Tuning the band gap of Al2O3 (C2/m) by biaxial strain in the (001) plane

Find the biaxial strain in the (001) plane at which Al2O3 (C2/m) has a band gap of 6.912 eV, within 0.020 eV. The runs use HSE06@PBE in GPAW. All crystal structures had first been relaxed with PBEsol. The available settings are limited to -4.5, -3, -1.5 and 0 %.

The first run, at 0 %, gives 6.505 eV. The first run, at an end of the range, falls short, so the remaining candidates all lie on one side of it. The next, -3 %, yields 6.794 eV.

A linear estimate gives about -4.2 %. The nearest setting that can be run is -4.5 %. It gives 6.922 eV. This lies within the tolerance, so the search ends after three runs.